Using PBE in VASP, the strain along [100] under uniaxial stress is varied until the uniaxial stress of CrAu4 (I4/m) lies within 0.1 GPa of 0.7 GPa. Only the settings -1, -0.5, +0.5 and +1 % were available for the runs.

The search begins at +0.5 %, with a result of 0.3 GPa. So far the result is too low, and because more stretching needs more tensile stress, the search moves to +1 %. There the calculation gives 0.7 GPa. That result lies close enough to 0.7 GPa, so no further run is needed.